## Finding the strain along [010] under uniaxial stress at which Si3Sn2C5 (Cm) attains a target volume per atom

At what strain along [010] under uniaxial stress does the volume per atom of Si3Sn2C5 (Cm) come to 12.74 Å³, within 0.02 Å³? Calculations with PBE in GPAW 26.7.0 provide the answer. Only a fixed set of settings could be run, namely -2.4, -1.2, 0, +1.2 and +2.4 %.

At -2.4 %, the first calculation yielded 12.43 Å³. The last result was too low, and because stretching a crystal usually gives it more volume, the following run used -1.2 %. It returned 12.53 Å³.

According to a linear estimate, the target lies at about +1.3 %. The run at +1.2 %, as close to this as the settings allow, gave 12.73 Å³. This is within the tolerance, so the search ended there after three runs.